Which of 12 crystals that contain strontium has a maximum zone-centre phonon frequency without LO shift of 1968.46 cm⁻¹, within 30.00 cm⁻¹? The maximum zone-centre phonon frequency without LO shift is calculated one candidate at a time with optB88-vdW in SIESTA 5.4.2.

For each candidate, the mean atomic mass is known in advance. The values are:

| candidate | mean atomic mass (u) |
|---|---|
| NaSrSb (half-Heusler) | 77 |
| NaSrP (half-Heusler) | 47 |
| NaSrAs (half-Heusler) | 62 |
| SrZnO2 (P4/mmm) | 46 |
| SrSi2 (I4/mmm) | 48 |
| SrLiZrNbO6 (F-43m) | 37 |
| BaSrHf2O6 (Fm-3m) | 68 |
| SrSi2 (P4_132) | 48 |
| BaSrZr2O6 (Fm-3m) | 50 |
| SrCN2 (R-3m) | 32 |
| SrCaF4 (R-3m) | 34 |
| KSrZrNbO6 (F-43m) | 41 |

For crystals that contain strontium, a higher mean atomic mass mostly goes with a lower maximum zone-centre phonon frequency without LO shift. The choice of candidate follows this. The search begins with SrSi2 (I4/mmm). The calculated maximum zone-centre phonon frequency without LO shift is 464.08 cm⁻¹. The result falls short of the target. We move to SrCN2, with a lower mean atomic mass of 32 u, and get 1983.78 cm⁻¹. This is the crystal sought. The search ends after two runs.